Target: a maximum zone-centre phonon frequency without LO shift of 544.78 cm⁻¹ for MgZnF4 (Cmmm), within 0.90 cm⁻¹. To get there, the strain along [010] under uniaxial stress is changed and each run is calculated in GPAW 26.7.0 with LDA. Runs can be done only at -1.6, -0.8, 0, +0.8 and +1.6 %.

Run 1, at 0 %, yields 534.56 cm⁻¹. Too low so far, and one run does not show which way to go. A second run at +1.6 % gives 527.22 cm⁻¹.

On a linear estimate the target lies at about -2.23 %. The closest setting that can be run is -1.6 %: 545.11 cm⁻¹. That is within the tolerance of the target, so the search stops here.

All runs described above are listed below in the order they were made.

| strain (%) | max. phonon at Γ, no LO shift (cm⁻¹) |
|---|---|
| 0 | 534.56 |
| 1.6 | 527.22 |
| -1.6 | 545.11 |